The question is which strain along [0001] under uniaxial stress brings the volume per atom of SiSn3 (P3m1) to 32.138 Å³, within 0.020 Å³. Calculations with PET-OMat-S in UPET answer it. Runs are available only at -2.25, -1.5, -0.75 and 0 %.

Run 1 at 0 % yields 32.302 Å³.

Current result: too high. Because stretching a crystal usually gives it more volume, the search moves to -0.75 %. Result: 32.146 Å³. This meets the target of 32.138 Å³ within tolerance, so no further runs are needed.